Which of the crystals of space group R-3m that contain sulfur has the minimum direct gap we need

To find a crystal with a minimum direct gap of 2.40 eV (within 0.10 eV) among 11 crystals of space group R-3m that contain sulfur, I ran LAK calculations in VASP 6.6.1, one candidate after another. For the geometries, I used structures that had been relaxed with r2SCAN beforehand. For guidance, the table below gives the known mean atomic mass of each candidate.

```
candidate   mean atomic mass (u)
MgCdS2                     50.21
Rb2PbSeSO6                 53.20
Sn2Se3S                    84.40
Pb2SeS                    131.36
SnPb4Se3S2                124.85
KYS2                       48.03
TiSn3S8                    55.04
Sn2SO3                     52.91
Pb2TeS                    143.51
Rb2CdSeSO6                 44.58
KBiS2                      78.05
```

Among crystals of space group R-3m that contain sulfur, a higher mean atomic mass usually goes with a smaller minimum direct gap, at least in earlier results. That steered which candidates I picked. Sn2Se3S was calculated first and gave a minimum direct gap of 0.96 eV. With the result too low, I turned to Rb2CdSeSO6, which has a lower mean atomic mass (44.58 u), and obtained 4.33 eV. Going by a straight line through the last two results, the target should lie at a mean atomic mass near 67.38 u. I chose KBiS2 (78.05 u), the closest of those not yet tried, and got 2.41 eV. This crystal fits the target, so no further candidates needed checking.